## Volume per atom of Y2TaNbO8 (P2) as a function of pressure

For Y2TaNbO8 (P2), which pressure gives a volume per atom of 11.626 Å³, within 0.040 Å³? Each run is a PBE calculation in VASP 6.6.1. Only the following settings are available: 0, 4, 8 and 12 GPa.

A first calculation at 8 GPa yields 11.899 Å³.
Because pressure lowers the volume per atom and the current value is too high, the next setting to try is 12 GPa. This yields 11.642 Å³.
That meets the tolerance, and the search stops after two runs.